Which share of In replaced by Al brings the mean nearest-neighbour distance of InN (zinc blende) to 1.980 Å, within 0.010 Å, can be answered with MACE-MPA-0 calculations in MACE, and that is what was done here. Keep in mind that the available settings are limited to 0, 25, 50, 75 and 100 %.

Starting at 100 %, the calculation yields 1.909 Å. The first run used the setting at the very end of the range, and its result was too low, so the search continued with the settings on the only side left, beginning with 50 %. It gave 1.982 Å. The result is within the tolerance, which ends the search after two runs. Between the runs, an interpolation puts the exact value of 1.980 Å at roughly 51.4 %.